Here the question is which of 13 crystals of space group P-3m1 gives a band gap of 1.5 eV. A deviation of 0.2 eV is allowed. The band gap is calculated candidate by candidate, using HSE06 in VASP. These calculations used fixed structures. They had been relaxed earlier with r2SCAN. The mean atomic mass is already available for all candidates. The table gives it.

```
candidate   mean atomic mass (u)
MgZn2O3                       34
Hg2SnTe2Se                   142
AlAuS2                        72
Ca2ZnO3                       32
ZnMoN2                        47
MgCd2O3                       50
YInN2                         58
SrCa2As2                      64
MgHg2O3                       79
SrCd2Sb2                     111
LaSc2AlO6                     35
Cs2TiF6                       48
Ba3TiSn2O9                    56
```

Earlier results for crystals of space group P-3m1 show a trend. Those with a higher mean atomic mass mostly have a smaller band gap. This guides the choice. SrCd2Sb2 is calculated first. The result is 0.6 eV. The value falls short. So the search moves to a lower mean atomic mass. Next is MgHg2O3, with 79 u. It yields 0.0 eV. MgHg2O3 shows the limits of the guide. Its result is further from the target. The mean atomic mass does not explain everything. The search goes on. With the result too low, YInN2 is chosen next for its lower mean atomic mass of 58 u. It gives 1.8 eV. A linear estimate points to a mean atomic mass of roughly 62 u. Of the remaining crystals, SrCa2As2 is closest, with 64 u. The calculation gives 2.2 eV. Against the rule of thumb, SrCa2As2 moved the result away from the target. The mean atomic mass is not the only factor. The search continues. Being above the target, the result points to a crystal with a higher mean atomic mass. For AlAuS2, with 72 u, the calculation gives 1.4 eV. That is close enough to 1.5 eV. So this crystal is the answer. It took five runs.